The aim here is to find which of 10 crystals that contain oxygen has a Young's modulus of 293.05 GPa within 8.00 GPa, calculating the Young's modulus with PET-OMAD-S in UPET for one candidate at a time. Known from earlier work, the volume per atom of each candidate appears in the table below.

```
candidate   structure  volume per atom (Å³)
Li4SnO4          I4/m                  11.1
Rb2IBrO6          R3m                  18.1
Cu2O            Pn-3m                  12.6
ZrGeO4         I4_1/a                  10.4
WPbO4          I4_1/a                  14.8
HfSiO4         I4_1/a                   9.6
ZrO2             Pnma                  20.9
VGaO4            Cmmm                   9.8
Na3LiCr2O8       Amm2                  13.2
TeO2         P4_32_12                  14.5
```

Earlier results for crystals that contain oxygen show that those with a larger volume per atom mostly have a lower Young's modulus, and this guided the choice of candidates. Li4SnO4 is taken first, and its Young's modulus comes to 47.34 GPa. As the result falls short of the target, HfSiO4, with a smaller volume per atom of 9.6 Å³, is calculated next and gives 296.10 GPa. With a result of 296.10 GPa, HfSiO4 meets the target of 293.05 GPa, and the search ends after two runs.